This section describes a search among 17 crystals of space group Pmm2 for a minimum optical phonon frequency of 93.2 cm⁻¹ (tolerance 6.0 cm⁻¹). Candidates were calculated sequentially with PET-OMat-S in UPET 0.3.1. The following table lists, for each candidate, the bulk modulus established in earlier calculations.

| candidate | bulk modulus (GPa) |
|---|---|
| Co6PdRu | 185.04 |
| Zr3Ta3Sb2 | 126.01 |
| Al3Ga3As2P4 | 73.00 |
| Ti2TaWSi4 | 159.23 |
| AlGa5As3P3 | 68.28 |
| Ti3MoSi4 | 150.08 |
| YHfNbAl | 82.31 |
| GaInAsP | 59.06 |
| GaCu6Sb | 104.92 |
| TaNbV2N4 | 329.89 |
| MnFeNi5Ir | 172.93 |
| Cu2AgIr | 150.69 |
| CoNi2Cu6Pt3 | 172.60 |
| AlGaPN | 110.70 |
| TiV2WN4 | 330.96 |
| Sc2ZrNbAg4 | 92.40 |
| Ti2NbMoSi4 | 143.29 |

The choice of the next candidate draws on earlier results for crystals of space group Pmm2, in which a higher bulk modulus was mostly accompanied by a higher minimum optical phonon frequency.

1. The calculation for MnFeNi5Ir, the first candidate, gives 123.8 cm⁻¹.
2. As the result exceeds the target, we turned to Zr3Ta3Sb2, whose bulk modulus is lower (126.01 GPa). The calculated value is 63.0 cm⁻¹.
3. A straight line through the last two results puts the target at a bulk modulus of about 149.32 GPa. Of the remaining candidates, Ti3MoSi4 comes closest (150.08 GPa), and it gives 119.4 cm⁻¹.
4. The last two results, connected by a straight line, point to a bulk modulus of around 138.90 GPa. Of those remaining, Ti2NbMoSi4 lies nearest at 143.29 GPa and yields 95.2 cm⁻¹.

Its value matches the target of 93.2 cm⁻¹ within the tolerance, so this is the crystal being looked for.